Calculations with OFR2 in VASP 6.6.1 were used to find the strain along [110] under uniaxial stress at which the volume per atom of Cu3AsS4 (P-43m) came to 17.93 Å³, to within 0.01 Å³. Runs were available for -2, -1, 0, +1 and +2 %, and only for these.

The first run, at −1 %, gave 17.99 Å³. The value so far was too high. Because stretching a crystal usually gives it more volume, the next run used −2 %, which gave 17.93 Å³. The search ended here, since the result was within the tolerance.